**Search over biaxial strain in the (11-20) plane for a prescribed volume per atom in TiVC2 (R-3m)**

The aim is to find the biaxial strain in the (11-20) plane at which the volume per atom of TiVC2 (R-3m) equals 8.87 Å³ to within 0.02 Å³. Calculations were performed with GFN1-xTB in tblite 0.8.0. Calculations are available only at -3, -2, -1 and 0 %.

The initial calculation at 0 % yields 9.09 Å³. The result is too high. The side of the next step is fixed by the fact that stretching a crystal usually gives it more volume, and the run at -1 % gave 8.98 Å³. Drawing a straight line through the last two points places the target at about -2.0 %. The run at -2 %, the nearest available setting, gives 8.87 Å³. With this result inside the tolerance, the search is complete. It required three runs.